The task is to find the pressure at which the volume per atom of ScInCdO4 (R3m) reaches 13.69 Å³, within 0.05 Å³. Each run is a PBE calculation in VASP. Only the settings 0, 3, 6 and 12 GPa are supported for runs.

A first calculation at 0 GPa gives 14.24 Å³. It is known that pressure lowers the volume per atom. As the value so far is too high, 6 GPa is the appropriate next setting. It yields 13.66 Å³. The result matches the target 13.69 Å³ within the tolerance, so no further runs are needed.